A change in volume per atom of 5.728 %, within 0.200 %, is the target for a search among 10 point defects in crystals that contain nitrogen. Each candidate is calculated in turn with PET-OMAD-S in UPET.

For each candidate, the distance to the site's neighbours has been obtained in earlier calculations. The values are as follows.

| candidate | crystal structure | defect | mean distance to neighbours (Å) |
|---|---|---|---|
| Al2Ga2AsPN2 | P2 | Si-doped, cell of 32 atoms | 2.386 |
| GaInN2 | P3m1 | 5.56% O | 2.125 |
| WMoN2 | P3m1 | 25% Sb | 2.364 |
| Nb8N5 | Cmmm | Sb-doped, cell of 26 atoms | 2.339 |
| ZrHfTiN3 | P3m1 | W-doped, cell of 24 atoms | 2.207 |
| TiTaCN | R3m | Bi-doped, cell of 52 atoms | 2.324 |
| ScZr2InN4 | R3m | Cd-doped, cell of 32 atoms | 2.383 |
| YSc2N3 | P-3m1 | Ti-doped, cell of 36 atoms | 2.175 |
| TiMo3N2 | Imm2 | 16.7% In | 2.323 |
| Hf5C2N3 | R-3m | S-doped, cell of 30 atoms | 2.477 |

Among point defects in crystals that contain nitrogen, a larger distance to the site's neighbours has mostly gone with a larger change in volume per atom in earlier results. The choice of candidate is guided by this.

For GaInN2 with 5.56% O, the first candidate, a change in volume per atom of 0.064 % is obtained. As the last value lies below the target, WMoN2 with 25% Sb, with a larger distance to the site's neighbours of 2.364 Å, follows. It yields 5.812 %. The crystal sought is thereby found, and no further candidates are examined.